### Searching crystals of four elements for a target band gap

Which of 8 crystals of four elements has a band gap of 0.201 eV, within 0.050 eV? The band gap is calculated with LDA in GPAW for one candidate at a time. Structural relaxation preceded these calculations and was done with r2SCAN. Each candidate's mean atomic mass is known beforehand and appears in the table below.

```
candidate    structure  mean atomic mass (u)
GeSb2Te2Se2       Imm2                 104.2
LuAlGa2Se6          R3                  81.5
TiPt2SnS8         C2/m                  67.8
CsZnAs3O6           R3                  47.2
Al2Ga4As3P3         Pm                  54.2
ZnCd4HgTe6          Pm                 123.4
Ba2YScSe5       Cmc2_1                  89.3
AlGaAsP           P3m1                  50.7
```

Among crystals of four elements, a higher mean atomic mass has mostly gone with a smaller band gap in earlier results, and this guides the search.

For Ba2YScSe5, the first candidate, the result is 1.382 eV. Next, because the value is too high, comes ZnCd4HgTe6, whose mean atomic mass of 123.4 u is higher. Its result is 0.196 eV. Since this is within the tolerance of the target value, this crystal is the one that was looked for, found after two runs.